For SnO2 (rutile), the task is to tune the biaxial strain in the (110) plane until the volume per atom is 12.74 Å³ to within 0.05 Å³. The calculations were done with LAK in VASP. For reference, the setup only allows runs at -2.4, -1.2, 0, +1.2 and +2.4 %.

The first setting tried is -1.2 %, which gives 11.99 Å³. As the value is too low and stretching a crystal usually gives it more volume, the search shifts to +1.2 %. That run gave 12.46 Å³.

A straight-line fit to the last two runs points to about +2.6 %. The nearest setting is +2.4 %, with a result of 12.71 Å³. Good enough, as it's inside the tolerance, and the search ends there.

For reference, this table lists every run from above in the order they were done.

| strain (%) | volume per atom (Å³) |
|---|---|
| -1.2 | 11.99 |
| 1.2 | 12.46 |
| 2.4 | 12.71 |